## Share of Pb replaced by Sn and the lattice parameter a of PbF2 (fluorite)

Search for the share of Pb replaced by Sn that brings the lattice parameter a of PbF2 (fluorite) to 5.8585 Å, within 0.0050 Å. The values are calculated with PBEsol in VASP 6.6.1. Runs can be made only at 0, 25, 50, 75 and 100 %. Settings in between cannot be run.

The first run is at 25 %. It gives 5.8681 Å.

The result exceeds the target. To find the direction, a second run is made at 0 %. Result: 5.8927 Å.

The last change made things worse. Going the other way, the run at 75 % gives 5.8200 Å.

The target lies between the results at 25 % and 75 %. The next run is at 50 %, between them. It gives 5.8442 Å.

Neighbouring settings 25 % and 50 % bracket the target 5.8585 Å. Both results miss the tolerance. So no available setting works. The nearest result belongs to 25 %: 5.8681 Å. Interpolating linearly gives about 35 %.